**How to pick, from crystals that contain chlorine, a crystal with a chosen band gap**

Using LDA in ABINIT 10.8.3, we calculate the band gap of one candidate at a time, looking among 9 crystals that contain chlorine for one that gives 4.618 eV within 0.100 eV. The geometry of each crystal comes from an earlier relaxation with PBE, a separate method. Here is the mean atomic mass of each candidate, known before the search begins.

| candidate | mean atomic mass (u) |
|---|---|
| RbClO3 (R3m) | 33.78 |
| CsRbCl2O6 (R3m) | 38.53 |
| CsClO3 (R3m) | 43.27 |
| CsMgCl3 (P6_3/mmc) | 52.71 |
| In2Tl2IBr2Cl (P4mm) | 120.07 |
| InTlBrCl (P4mm) | 108.64 |
| CsRbMg2Cl6 (P-6m2) | 47.97 |
| CsPbBr2Cl (P4/mmm) | 107.07 |
| RbMgCl3 (P6_3/mmc) | 43.22 |

Among crystals that contain chlorine, earlier results show that the band gap is mostly smaller when the mean atomic mass is higher. This guides our choice of candidate.

Our first calculation is for RbClO3, with a result of 5.180 eV. Too high. The next candidate should have a higher mean atomic mass, so we take CsClO3, at 43.27 u, and get 5.220 eV. This is a reminder that a rule of thumb can fail: CsClO3 took us further from the target. The mean atomic mass is not the only factor, so we keep searching. We are above the target, so we go to CsMgCl3, whose mean atomic mass of 52.71 u is higher. This gives 4.678 eV. This is within the tolerance of the target, so this crystal is the one we were looking for.